The aim is to find the number of layers at which HfSe2 (CdI2 type) has a band gap of 0.43 eV (within 0.01 eV), using PBE+D3(BJ) calculations carried out with VASP. At 1, 2, 3 and 5 layers, and at no other setting, runs could be performed.

The search begins at 5 layers, where the result is 0.34 eV. At the outermost setting the value already fell short of the target, which leaves settings on one side only. Of these, 2 layers is run next, with a result of 0.43 eV. This meets the target: at 2 layers the value is 0.43 eV, after two runs in total.